The task was to find the pressure that brought the density of Ti4CdP4S (I4/mmm) to 4.730 g/cm³, within 0.040 g/cm³. Each run was a MACE-MPA-0 calculation done in MACE 0.3.16. We could only run calculations at 0, 4, 8 and 16 GPa, so we limited the search to these settings.

We started at 0 GPa and got 3.961 g/cm³. At this point the value was too low. We knew that pressure raises the density, so we chose 8 GPa as the next setting, on the side that this pointed to. It gave 4.412 g/cm³. From the last two points, a straight line gave about 13.6 GPa for the target. The nearest available setting was 16 GPa. It gave 4.707 g/cm³. Since this was close enough to the target of 4.730 g/cm³, no further runs were needed.